This section determines the pressure required for CdSe (wurtzite) to reach a maximum zone-centre phonon frequency without LO shift of 185.8 cm⁻¹ within 0.6 cm⁻¹. All runs were performed in VASP at the PBEsol level. Calculations are available only at 0, 0.5, 1 and 1.5 GPa.

Starting at 0 GPa gave 184.8 cm⁻¹. A value that was too low was obtained with the first run, which used an extreme setting. Settings on one side only are left to be tried. 1 GPa was run next and yielded 190.6 cm⁻¹.

With the target between the values at 0 GPa and 1 GPa, an intermediate setting of 0.5 GPa was chosen. This yielded 187.7 cm⁻¹. No setting meets the target. The target of 185.8 cm⁻¹ lies between the results for the neighbouring settings 0 GPa and 0.5 GPa, but neither is within the tolerance. The closest result, 184.8 cm⁻¹, was obtained with 0 GPa. Linear interpolation between the two results reaches the target at about 0.17 GPa.